Goal: find the biaxial strain in the (001) plane at which Ga2O3 (C2/m) has a density of 5.53 g/cm³, within 0.02 g/cm³. We use PBE calculations in VASP. Values are available at -1.5, 0, +1.5 and +3 %. Other settings have no entries.

The search begins at 0 %, with a result of 5.66 g/cm³.
The value so far is too high. Since stretching a crystal usually lowers its density, the next run uses +1.5 %. It gives 5.54 g/cm³.
The result is within the tolerance, so no further run is needed.